### Finding the biaxial strain in the (111) plane that gives FeSi (P2_13) a chosen in-plane stress

For FeSi (P2_13), the in-plane stress depends on the biaxial strain in the (111) plane. The search seeks an in-plane stress of −5.452 GPa, within 1.000 GPa. The calculations use GPAW with PBEsol. Calculations are available only at -2, -1, +1 and +2 %.

At −2 %, the first result is −11.019 GPa. So far the value was too low. The search moved to −1 % because more stretching needs more tensile stress. This run gave −5.301 GPa. This is within the tolerance, and the search ended. Between the runs, an interpolation puts exactly −5.452 GPa at about −1.03 %.